Here the aim was an effective electron mass of 0.205 mₑ, within 0.030 mₑ, among 12 crystals of four elements. Each candidate was calculated in turn at the PBEsol level in SIESTA. For the geometries, we relied on an earlier relaxation with r2SCAN.

For each candidate, the table below lists the band gap from earlier calculations.

| candidate | structure | band gap (eV) |
|---|---|---|
| BaCaHf2O6 | P4/mmm | 3.5 |
| Al2Ga6AsP7 | P3m1 | 1.2 |
| Y2ScInN4 | P4mm | 0.3 |
| TaAlPb2O6 | Fm-3m | 2.6 |
| YSc3Al2O9 | P3m1 | 2.8 |
| Ga2SiGeO7 | Cm | 2.7 |
| Sc2GaIn3N6 | Cm | 1.3 |
| ZrHfPb2O6 | Imm2 | 2.6 |
| La2LuAlO6 | C2/m | 3.7 |
| KLaHf2O6 | P4/mmm | 3.3 |
| Al2Ga4As3P3 | P3m1 | 1.1 |
| NaCdBO3 | C2/c | 2.0 |

Among crystals of four elements, a larger band gap has mostly gone with a larger effective electron mass in earlier results. The search was guided by this relation.

The first candidate, La2LuAlO6, gives an effective electron mass of 1.039 mₑ.

Next, Al2Ga6AsP7 was chosen for its smaller band gap of 1.2 eV, since the previous value was too high. It yields 0.284 mₑ.

From the last two results, a straight line meets the target at a band gap of roughly 0.9 eV. Among those left, Al2Ga4As3P3 is nearest with 1.1 eV, and its result is 0.177 mₑ.

This crystal is therefore the one sought, and the search ended after three runs.